Among crystals that contain tin: a crystal with a specified transverse speed of sound

This brief searches 10 crystals that contain tin for a transverse speed of sound of 2.417 km/s within 0.070 km/s. Candidates are calculated one by one with HSE06 in VASP 6.6.1. Earlier calculations supply the volume per atom for the candidates, tabulated here.

```json
[
  {"candidate": "SnO2", "structure": "I-42d", "volume per atom (Å³)": 23.276},
  {"candidate": "ZrSiGeSnO8", "structure": "I-4m2", "volume per atom (Å³)": 11.180},
  {"candidate": "Ba2TiSnO6", "structure": "P4mm", "volume per atom (Å³)": 13.463},
  {"candidate": "SrSnO3", "structure": "cubic perovskite", "volume per atom (Å³)": 13.374},
  {"candidate": "Mg2SiSnAs4", "structure": "I-4", "volume per atom (Å³)": 25.398},
  {"candidate": "MgSnAs2", "structure": "I-42d", "volume per atom (Å³)": 27.566},
  {"candidate": "TaIrSn", "structure": "half-Heusler", "volume per atom (Å³)": 19.614},
  {"candidate": "Sr2TiSnO6", "structure": "Fm-3m", "volume per atom (Å³)": 12.596},
  {"candidate": "SiSn", "structure": "P6_3mc", "volume per atom (Å³)": 27.012},
  {"candidate": "SiGeSn2O8", "structure": "I-4m2", "volume per atom (Å³)": 10.949}
]
```

For crystals that contain tin, earlier data link a larger volume per atom to a lower transverse speed of sound in most cases, and this steers the selection.

Starting with Sr2TiSnO6, the calculated transverse speed of sound is 4.310 km/s.

That is too high. The next candidate has a larger volume per atom: SiSn (27.012 Å³), which gives 3.123 km/s.

Too high, so the search moves to a larger volume per atom and takes MgSnAs2, with 27.566 Å³. The result is 2.412 km/s.

This crystal is the one sought, and the search ends.